GeSnTeSe (Pmm2) with the biaxial strain in the (001) plane varied to match a required volume per atom

We wanted to find the biaxial strain in the (001) plane at which the volume per atom of GeSnTeSe (Pmm2) came to 27.1 Å³, within 0.1 Å³, and answered this with LDA calculations in CP2K 2026.2. Only -0.75, 0, +0.75 and +1.5 % were open to calculation, so the answer had to be chosen from among these values.

Starting at 0 %, we found 26.9 Å³.

At this stage the value was too low. It is known that stretching a crystal usually gives it more volume. The search therefore continued with +0.75 %, and the result was 27.1 Å³. This was within the tolerance of the target, and the search ended after two runs.